**A target ionisation energy among sheets that contain selenium**

Among 14 sheets that contain selenium, we look for one whose ionisation energy is 5.26 eV, allowing 0.04 eV. Each candidate's ionisation energy is calculated in turn using PBE+D3 in GPAW. All structures had been relaxed with PBE+D3(BJ) before the properties were calculated with a different method.

The following table gives the band gap of every candidate, as found in earlier calculations.

| candidate | form | band gap (eV) |
|---|---|---|
| As2Se3 | 2 layers | 0.76 |
| InCuP2Se6 | single layer | 0.61 |
| Bi2Sb2Te5Se | single layer | 0.81 |
| Ga2SeS | 4 layers | 1.49 |
| InSe | 4 layers | 1.24 |
| ZnSe | single layer | 2.38 |
| SnSe2 | turned 180°, Se over Se | 0.66 |
| Bi2Se3 | single layer | 0.93 |
| Sb2Se3 | single layer | 0.85 |
| Sb4Te3Se3 | single layer | 0.38 |
| GaSe | 2 layers | 1.52 |
| GaIn2Se3 | 2 layers | 1.14 |
| BiSbTeSe2 | single layer | 0.96 |
| BiSb3Te5Se | single layer | 0.67 |

For sheets that contain selenium, earlier results indicate that the band gap and the ionisation energy mostly rise together, with a larger band gap going with a higher ionisation energy. We let this guide the search.

We start with Bi2Sb2Te5Se and obtain an ionisation energy of 4.95 eV.

Since the result is below the target, we turn to a crystal with a larger band gap, namely InSe (1.24 eV). It gives 5.25 eV.

This crystal satisfies the target of 5.26 eV, which ends the search.